We search 13 crystals of space group P-43m that contain sulfur for a longitudinal speed of sound of 3.9 km/s within 0.1 km/s, running Stillinger-Weber in LAMMPS for one candidate after another. Earlier calculations give the following values of volume per atom for the candidates.

| candidate | volume per atom (Å³) |
|---|---|
| Zn3CdS4 | 21.076 |
| ZnCd3S4 | 23.538 |
| Hg4SeS3 | 25.845 |
| Zn4SeS3 | 20.812 |
| Cd3HgS4 | 24.910 |
| Hg4Se3S | 27.354 |
| Cd4TeS3 | 26.962 |
| Cd4SeS3 | 25.525 |
| CdHg3S4 | 25.058 |
| Cd4Te3S | 31.517 |
| Hg4Te3S | 31.349 |
| Hg4TeS3 | 27.052 |
| Cd4Se3S | 26.954 |

Previous results for crystals of space group P-43m that contain sulfur show volume per atom and longitudinal speed of sound moving in opposite directions in most cases, with a larger volume per atom usually paired with a lower longitudinal speed of sound. This guides the selection.

We start with Hg4Se3S. Its longitudinal speed of sound comes out as 3.2 km/s. Below the target, so the search turns to a smaller volume per atom. CdHg3S4, at 25.058 Å³, yields 3.9 km/s. This crystal meets the target of 3.9 km/s within tolerance, so the search stops.